## A target effective electron mass among crystals that contain sodium

Using PBE+D3(BJ) in SIESTA, I calculate the effective electron mass of one candidate at a time until one of 14 crystals that contain sodium reaches 0.59 mₑ, within 0.02 mₑ. From earlier calculations I already know the minimum direct gap of each candidate:

| candidate | structure | minimum direct gap (eV) |
|---|---|---|
| Ba2NaLiSb2 | P-62m | 0.74 |
| NaAgO | I4/mmm | 1.40 |
| Na2Zn2SeC | P4mm | 0.87 |
| NaPF4 | Cmcm | 3.70 |
| RbNaCl2O8 | R3m | 4.53 |
| NaCl | rock salt | 5.29 |
| Na2Te | antifluorite | 2.28 |
| Na2CO3 | P6_3/mmc | 3.38 |
| Na2BeSiO4 | Pc | 4.83 |
| Na2Cd3Te4 | P-43m | 1.10 |
| Ba2NaLiBi2 | P-62m | 0.52 |
| Ba2NaLiAs2 | P-62m | 0.75 |
| Na2CuBr3 | P-3m1 | 1.76 |
| Ba2NaLiP2 | P-62m | 0.78 |

Within crystals that contain sodium, the earlier data show that a larger minimum direct gap usually means a larger effective electron mass. This guides which crystal I look at next. First I calculate Na2Zn2SeC, which gives 0.12 mₑ. That is too low, so I turn to a crystal with a larger minimum direct gap: Na2CO3, whose minimum direct gap is 3.38 eV. It gives 0.60 mₑ. This candidate is the one I wanted, found after two runs.